At what pressure does the lattice parameter a of ZrTiSiGe (Pm) reach 5.069 Å, within 0.005 Å? To be settled by LDA calculations in GPAW. We are restricted to 0, 3, 6, 9 and 12 GPa. Any other setting cannot be run.

Began at 0 GPa and got 5.151 Å. 3 GPa next, because the value is too high and pressure usually shortens the lattice parameters. Result: 5.121 Å. Drawing a straight line through the last two points puts the target near 8.2 GPa. The closest setting on offer is 9 GPa. Result: 5.069 Å. That meets the target of 5.069 Å within tolerance. No further runs needed.